Our aim was to locate the biaxial strain in the (0001) plane at which InBP2 (R3m) has an in-plane stress of -1.9 GPa, allowing a deviation of 0.4 GPa, and we did this through a series of PET-MAD-S 1.6 calculations in UPET. The calculations could only be carried out at -2.4, -1.2, +1.2 and +2.4 %, so the answer has to be read from these settings.

A first run at +2.4 % yielded 3.4 GPa. Since more stretching needs more tensile stress, and the value found so far was too high, the search shifted to -1.2 %, where the result was -1.9 GPa. The result matches the target of -1.9 GPa within the tolerance, and with two runs made the search was finished.